Matching a target formation energy among crystals of space group P2_1/m

We search 8 crystals of space group P2_1/m for one with a formation energy of -0.397 eV/atom within 0.020 eV/atom, calculating the formation energy with PBEsol in VASP for one candidate at a time.

Earlier calculations report the volume per atom of all candidates, and the table below summarises these values.

```
candidate     volume per atom (Å³)
In2BiSbSe2S2                 25.41
CuPd2Sn                      15.13
LiClO3                       13.21
Na5InGe2                     27.56
PdPt2Si                      15.76
PtIrSi2                      14.51
MoGeS3                       18.02
Lu2Si2O7                     12.29
```

The choice follows a trend from earlier results for crystals of space group P2_1/m: those with a larger volume per atom mostly show a higher formation energy.

The first candidate, LiClO3, gives -0.755 eV/atom. Being below the target, this points to a crystal with a larger volume per atom, and CuPd2Sn, at 15.13 Å³, yields -0.395 eV/atom. This crystal meets the requirement, and no further candidates need checking.